Which biaxial strain in the (0001) plane brings the volume per atom of Al2O3 (R-3) to 8.72 Å³, give or take 0.01 Å³? The calculations below, done with rigid-ion Morse in LAMMPS, settle it. As for the grid, it covers -0.8, 0, +0.8 and +1.6 % and nothing in between, since no other settings could be run.

Starting at 0 %, the result is 8.63 Å³. Here the physics helps: stretching a crystal usually gives it more volume. With the current value too low, the search moves to +0.8 %, giving 8.72 Å³. That is within tolerance of the target, so the search stops here.